## The pressure needed for a target lattice parameter c in La2HfPbO6 (R-3)

The question for this entry: at which pressure does the lattice parameter c of La2HfPbO6 (R-3) reach 14.7479 Å, within 0.0300 Å? We answer it with PET-OMat-S calculations in UPET. Calculations can be done at 0, 1.5, 3 and 6 GPa, and at no other setting.

The first run, at 0 GPa, gives 14.8901 Å.
The current result is too high. It helps to recall that pressure usually shortens the lattice parameters. Following that, we moved to 1.5 GPa, with a result of 14.7485 Å.
The result lies within the tolerance, and we stop the search at this point.